Looking through films with (010) faces for a given ionisation energy

Here we search among 10 films with (010) faces for one with an ionisation energy of 7.570 eV, within 0.050 eV. Each candidate is calculated in turn with PBEsol in VASP. The following table summarises what earlier calculations tell us about the band gap of each candidate.

| candidate | crystal structure | film | band gap (eV) |
|---|---|---|---|
| Sc2S3(010) | C2/m | 10.9 Å | 1.319 |
| GaIn3As2P2(010) | Cm | 8.3 Å | 1.165 |
| GaIn2AsP2(010) | Imm2 | 8.2 Å | 0.961 |
| Sc4AlInN6(010) | C2/m | 14.1 Å | 0.507 |
| Hf3Sn3Se4O8(010) | – | 7 Å, Se at the surface | 0.531 |
| In4SbAsP2(010) | Cm | 4.3 Å | 1.547 |
| TaGaO4(010) | P2/c | 11.2 Å | 3.139 |
| Al2O3(010) | Pbcn | 7.2 Å | 2.389 |
| Al2GaAsP2(010) | Imm2 | 17.6 Å | 0.869 |
| AgBi2S3Br(010) | P2_1/m | 6.0 Å | 1.002 |

Among films with (010) faces, a larger band gap has mostly gone together with a higher ionisation energy in earlier results. This helps us decide which candidate to try.

We start with In4SbAsP2(010), which gives 5.163 eV. The value is too low. TaGaO4(010) has a larger band gap, namely 3.139 eV, so it comes next, giving 7.553 eV. The value agrees with the target within the tolerance, and the search is complete after two runs.